### Finding the share of Si replaced by Ge that gives SiO2 (P1) a desired lattice parameter b

Calculations with r2SCAN+D3(BJ)-ATM in the unnamed plane-wave code are used to determine the share of Si replaced by Ge at which SiO2 (P1) reaches a lattice parameter b of 7.296 Å, allowing a deviation of 0.020 Å. Calculations are available only at 0, 25, 50 and 100 %, so the answer can be given only in terms of these settings.

A first calculation at 0 % gives a value of 7.067 Å. The opening run used a setting at the limit of the range, and its value turned out to be too low. This left only one side of the range open, so the search moved on to 50 %, where the value was 7.301 Å. Since this agrees with the target of 7.296 Å within the tolerance, no further runs are needed.